We seek, among 15 crystals that contain iodine, a crystal whose maximum zone-centre phonon frequency without LO shift equals 359.53 cm⁻¹ to within 20.00 cm⁻¹, calculating the maximum zone-centre phonon frequency without LO shift of each candidate in turn with SevenNet using SevenNet-0. The bulk modulus of each candidate is known from earlier calculations and is listed in the following table.

| candidate | bulk modulus (GPa) |
|---|---|
| MnHI (P6_3/mmc) | 24.13 |
| Bi4SbIO4 (C2/m) | 32.85 |
| Cs2LiLaI6 (Fm-3m) | 12.90 |
| RbLi2BiI6 (Fm-3m) | 21.37 |
| K2IBr (P4/mmm) | 14.92 |
| K6IBrO2 (P4/mmm) | 19.78 |
| Sc3C2I (P-3m1) | 103.05 |
| Na2Li2I2O (I4/mmm) | 21.07 |
| CsCdI3 (cubic perovskite) | 20.40 |
| RbNa2BiI6 (Fm-3m) | 20.94 |
| BaPbI2F2 (R-3m) | 23.81 |
| Cd2AsI (P3m1) | 17.46 |
| Sr2I2O (Cmmm) | 28.81 |
| CsRb3I2Br2 (I4/mmm) | 11.46 |
| FePI (Pmn2_1) | 87.26 |

Earlier results for crystals that contain iodine point to a common trend: where the bulk modulus is higher, the maximum zone-centre phonon frequency without LO shift is mostly higher as well. This relation guided the choice of candidates.

1. Calculated first, RbNa2BiI6 has a maximum zone-centre phonon frequency without LO shift of 128.01 cm⁻¹.
2. As the result falls short of the target, the search turns to a crystal with a higher bulk modulus, namely Bi4SbIO4 (32.85 GPa), and obtains 359.96 cm⁻¹.

As this result meets the target within the tolerance, this crystal is the one being looked for, and the search was complete after two runs.